### Finding the thickness of a film with (001) faces that gives TiNiSi (Pnma) a chosen mean nearest-neighbour distance

The aim is to set the thickness of a film with (001) faces so that TiNiSi (Pnma) reaches a mean nearest-neighbour distance of 2.3560 Å, to within 0.0020 Å. Calculations with PET-OMat-S in UPET 0.3.1 are used for this. Only a fixed set of settings is allowed: 3.5, 7, 10.4 and 13.9 Å.

We start at 13.9 Å. The result is 2.3908 Å.
The first setting was the outermost one available. Its value was too high. So the remaining choices all lie on one side. We try 7 Å next and obtain 2.3832 Å.
Closer, but not there yet. Going further, to 3.5 Å, gives 2.3551 Å.
This meets the target of 2.3560 Å. We stop here.